Task: find the share of Ni replaced by Ag at which AlNi (CsCl type) has a lattice parameter a of 3.16 Å ± 0.02 Å, using PET-OMat-S in UPET. Calculations are limited to the settings 0, 25, 50, 87.5 and 100 %.

Starting point: 25 %, giving 2.97 Å. The value is too low, and with only one run the direction is open, so a second run is made at 50 %. Result: 3.05 Å. A straight line through the last two results points to roughly 84 %. We take 87.5 %, the nearest setting available, and get 3.17 Å. That meets the target 3.16 Å within the tolerance. Search complete after three runs.